Here the volume per atom of Zr3HfN4 (Cmmm) should come out at 12.50 Å³, within 0.05 Å³. The unknown is the share of N replaced by C. We search for it with PET-MAD-S 1.6 runs in UPET. Runs are only possible at 0, 25, 50, 75 and 100 %.

At 100 %, the starting point, the value is 13.01 Å³.

Starting at an extreme setting gave a value that was too high. Only one direction is now open. The next run uses 75 % and returns 12.73 Å³.

A linear estimate from the last two points puts the target near 54 %. We run at 50 %, the closest setting on offer, and get 12.48 Å³.

This is within the tolerance, so the search ends.